## Which of the crystals of two elements has the wanted minimum direct gap

Calculations with PBEsol+D3, run in GPAW, are used here to find which of 11 crystals of two elements has a minimum direct gap of 1.7 eV, within a tolerance of 0.2 eV, testing one candidate at a time. These calculations start from structures that had already been relaxed, using r2SCAN+D3(BJ) rather than the method applied here.

We already know the mean atomic mass of all candidates. The table lists it.

| candidate | structure | mean atomic mass (u) |
|---|---|---|
| H2O | I4_1/amd | 6 |
| BeCl2 | Ibam | 27 |
| PbI2 | P6_3mc | 154 |
| BiS2 | C2/m | 91 |
| BrF3 | Cmc2_1 | 34 |
| H11C19 | P2_1/c | 8 |
| BeTe | P-3m1 | 68 |
| BiSe2 | C2/m | 122 |
| H2O | C222_1 | 6 |
| AsS | C2/c | 53 |
| H2O | Cmc2_1 | 6 |

Among crystals of two elements, a higher mean atomic mass has mostly gone together with a smaller minimum direct gap in earlier results, and the search makes use of this.

1. Starting with BrF3, we find a minimum direct gap of 2.5 eV.
2. The result is above the target. Turning to a crystal with a higher mean atomic mass, we pick AsS (53 u) and get 1.7 eV.

The calculation for AsS gives 1.7 eV, close enough to 1.7 eV, and the search ends after two runs.